Calculations with PBE in CP2K are used to find the biaxial strain in the (001) plane at which SiGe5N8 (Pm) has a density of 4.74 g/cm³, to within 0.01 g/cm³. No settings other than 0, +1, +2 and +3 % were considered in the runs.

At 0 %, the first run yields 4.79 g/cm³.

It is known that stretching a crystal usually lowers its density. As the current value is too high, +1 % is run next and gives 4.73 g/cm³.

With this, the tolerance is satisfied. In total, two runs were made.

For exactly 4.74 g/cm³, interpolation between the runs suggests a setting of about +0.83 %.